### Looking through crystals that contain indium for the right mean nearest-neighbour distance

Goal: find a crystal among 15 crystals that contain indium with a mean nearest-neighbour distance of 2.618 Å ± 0.030 Å. Each candidate gets its own MACE-MPA-0+D3(BJ) run in MACE. Here is the known mean atomic mass for every candidate:

```
candidate,structure,mean atomic mass (u)
GaInSeS,P3m1,73.89
NbInO4,Pban,45.29
YAl2Ga2InN6,P1,40.10
GaIn3Sb4,P-43m,112.65
In2HgTe4,I-4,134.38
In5SbAs2P2,R3m,90.77
In3AsP2,Cc,80.22
GaIn3Sb2As2,P-4m2,100.94
GaIn3Cu4O8,C2/m,49.77
GaIn3S4,Cm,67.80
AlInP2,F-43m,50.94
Al3InN4,Pmmm,31.47
InAgSe2,P-4m2,95.16
Al7InN8,P3m1,25.98
In3AsPN,Cm,77.39
```

Earlier results for crystals that contain indium show that those with a higher mean atomic mass mostly have a larger mean nearest-neighbour distance as well. That guides which candidate to try.

1. Candidate 1 is In3AsP2, with a mean nearest-neighbour distance of 2.571 Å.
2. That's too low, so next is a crystal with a higher mean atomic mass: In5SbAs2P2, at 90.77 u. It gives 2.610 Å.

That is the one. Finished after two runs.